**Determination of the strain along [100] under uniaxial stress that yields a prescribed mean nearest-neighbour distance in Al2GaN3 (I4/mmm)**

Calculations with revTPSS in VASP are used to find the strain along [100] under uniaxial stress for which Al2GaN3 (I4/mmm) attains a mean nearest-neighbour distance of 2.0154 Å, to within 0.0009 Å. The settings considered here are restricted to 0, +1, +2 and +3 %.

The first run, at 0 %, yields 2.0328 Å. The first calculation used the setting at one end of the range and gave a value above the target. The search was accordingly restricted to the remaining side, where +2 % yielded 2.0235 Å.

From a straight line through the two most recent results, the target is expected at about +3.7 %. The run is made at +3 %, the nearest available setting, and gives 2.0149 Å. With this value, the target of 2.0154 Å is met within the tolerance, so the search was ended after three runs.